## Screening crystals of three elements by mean nearest-neighbour distance

Out of 14 crystals of three elements, we want one whose mean nearest-neighbour distance comes to 2.52 Å, with a tolerance of 0.03 Å. The mean nearest-neighbour distance is computed with r2SCAN in VASP 6.6.1, one candidate after another. Before starting, here is the mean atomic mass of every candidate, taken as known.

| candidate | structure | mean atomic mass (u) |
|---|---|---|
| CdHg3O4 | Pm-3m | 97 |
| K4TeSe | P4/mmm | 60 |
| ZrHfSi2 | Pmmm | 81 |
| Na3TaO8 | I-42m | 31 |
| CaTe4S | Cmcm | 97 |
| TaPtSi | Pnma | 135 |
| BaNi4O8 | R-3m | 38 |
| TiSnO4 | Pnc2 | 38 |
| KZn9Co2 | P6/mmm | 62 |
| Si10GePb | Cm | 47 |
| TiNbN2 | I4_1/amd | 42 |
| BaCrO3 | cubic perovskite | 47 |
| KScF4 | I-4m2 | 27 |
| Co2CuAg | P-6m2 | 72 |

For crystals of three elements, earlier results suggest that the mean atomic mass and the mean nearest-neighbour distance rise together: a higher mean atomic mass mostly means a larger mean nearest-neighbour distance. The choice of candidate follows this rule. For Si10GePb, the first crystal we try, the result is 2.38 Å. We are below the target. The next crystal, KZn9Co2, has a higher mean atomic mass (62 u) and gives 2.50 Å. This crystal meets the target of 2.52 Å within the tolerance, so we stop after two runs.